The task is to set the biaxial strain in the (100) plane so that the band gap of Na2CO3 (C2/m) is 4.330 eV, give or take 0.010 eV. We use revPBE+D3(BJ) calculations in SIESTA. The runs are limited to 0, +1.2, +2.4 and +3.6 %.

We begin with a run at 0 %. It gives 4.395 eV.

The search started at one end of the range, and the result was too high. That leaves only the settings on one side. I chose +1.2 % for the next run. The result was 4.327 eV. This is within the tolerance, and the search is finished.